At which biaxial strain in the (0001) plane does the effective electron mass of W3MoSe4S4 (P3m1) come to 0.545 mₑ, within 0.009 mₑ? This question is answered here with PBE+D3(BJ) calculations in VASP 6.6.1. Only the settings -3, -2, -1 and 0 % were available for the runs.

A first run was made at 0 % and gave 0.560 mₑ.

Run one used an end setting and came out too high. That leaves settings on one side only. Next is −1 %, which gives 0.517 mₑ.

Neither −1 % nor 0 % meets the tolerance, although the target of 0.545 mₑ lies between their results and the two settings are neighbours. The closest result is 0.560 mₑ, from 0 %. Drawing a straight line between both results gives about −0.3 % for the target.